Problem: at which biaxial strain in the (001) plane does the in-plane stress of CoNi2RuSi8 (P2/m) reach -3.970 GPa, within 0.700 GPa? Calculations with PBE in VASP answer this. Only the following settings are available for calculation: -2.4, -1.2, +1.2 and +2.4 %.

At +2.4 %, the first run yields 5.632 GPa. The last result is too high, and more stretching needs more tensile stress. Accordingly, -1.2 % is tried next. It yields -2.775 GPa. The step was in the right direction but too small. At -2.4 %, further along, the value is -6.074 GPa. The search ends without a match. The neighbouring settings -2.4 % and -1.2 % give results on either side of -3.970 GPa, and both lie outside the tolerance. The nearer of the two is -1.2 % (-2.775 GPa). Linear interpolation places the target at about -1.6 %.